Adjusting the volume per atom of Ni2CuO4 (spinel) by varying the biaxial strain in the (001) plane

For Ni2CuO4 (spinel), the biaxial strain in the (001) plane is to be found at which the volume per atom comes to 9.488 Å³ ± 0.005 Å³. Each setting is calculated with PBEsol in VASP. The possible settings for a run are limited to -0.8, 0, +0.8 and +1.6 %, so the answer has to be found among these values.

A first calculation at 0 % returns 9.425 Å³. The value so far is too low. Since stretching a crystal usually gives it more volume, the next run moves to +1.6 %, which gives 9.488 Å³. This value satisfies the tolerance, so the protocol stops at this point.